Dependence of the mean nearest-neighbour distance of Ge2Sb2Te3Se2 (Cm) on biaxial strain in the (001) plane

The biaxial strain in the (001) plane at which the mean nearest-neighbour distance of Ge2Sb2Te3Se2 (Cm) reaches 2.7020 Å, within 0.0010 Å, is sought by calculations with PBE in VASP. The available settings are limited to 0, +1.5, +3 and +4.5 %.

The search is started at 0 %, where 2.7265 Å is obtained. +3 % was chosen next and gave 2.7104 Å. It was selected because the first run, made at an extreme setting, gave a value that was too high, which leaves only the settings on one side. The last two runs, joined by a straight line, point to about +4.6 %. The nearest setting that can be used is +4.5 %, where 2.7016 Å is found. This meets the target: at +4.5 %, a value of 2.7016 Å is obtained.